The question is which thickness of a film with (311) faces gives CaF2 (fluorite) a mean nearest-neighbour distance of 2.2889 Å, with a tolerance of 0.0060 Å. HSE06 calculations in the unnamed code settle it. The available settings are 6.5, 11.4, 16.3 and 21.2 Å. No other setting can be run.

Starting at 6.5 Å, the result is 2.1677 Å. The first run used the setting at one end of the range, and its result was too low. Only settings on one side remain, so the next run used 16.3 Å, which gave 2.2725 Å. Right direction, too small a step. The next run, at 21.2 Å, gives 2.2928 Å. The target is met at 21.2 Å, with 2.2928 Å. That took three runs.